### Which of the crystals that contain hafnium has the wanted product of resistivity and mean free path?

The aim here is to find, among 9 crystals that contain hafnium, one with a product of resistivity and mean free path of 8.1 ×10⁻¹⁶ Ω m² to within 0.6 ×10⁻¹⁶ Ω m². Each candidate is calculated in turn using PBEsol in the unnamed code.

Earlier calculations give the Fermi velocity of each candidate, as listed below.

```
candidate  structure  mean Fermi velocity (×10⁵ m/s)
HfTiC2          R-3m                           5.700
HfWC            P3m1                           2.261
ZrHfSiB       P4/mmm                           6.765
HfVB2         P4/mmm                           6.171
ZrHfCO        P4/mmm                           7.675
HfNbB2          R-3m                           6.461
Hf2CN         P4/mmm                           9.043
HfWC2          P-3m1                           3.940
HfTiSiGe        Cmm2                           3.695
```

Earlier results for crystals that contain hafnium show that those with a higher Fermi velocity mostly have a smaller product of resistivity and mean free path, which helps guide the choice here. The first candidate is HfWC2, with a product of resistivity and mean free path of 12.8 ×10⁻¹⁶ Ω m². That is too high, so we turn to a crystal with a higher Fermi velocity: HfVB2, whose Fermi velocity is 6.171 ×10⁵ m/s. It gives 9.2 ×10⁻¹⁶ Ω m². A straight line through the last two results puts the target at a Fermi velocity of about 6.853 ×10⁵ m/s. Of the remaining candidates, ZrHfSiB (6.765 ×10⁵ m/s) comes closest, and it gives 11.6 ×10⁻¹⁶ Ω m². This moves away from the target despite the rule of thumb, a reminder that the Fermi velocity is only a rough guide. We continue with ZrHfSiB set aside. Since the result is above the target, the next candidate should have a higher Fermi velocity. We pick ZrHfCO (7.675 ×10⁵ m/s), which gives 8.4 ×10⁻¹⁶ Ω m². This is the crystal we were looking for, so the search stops here.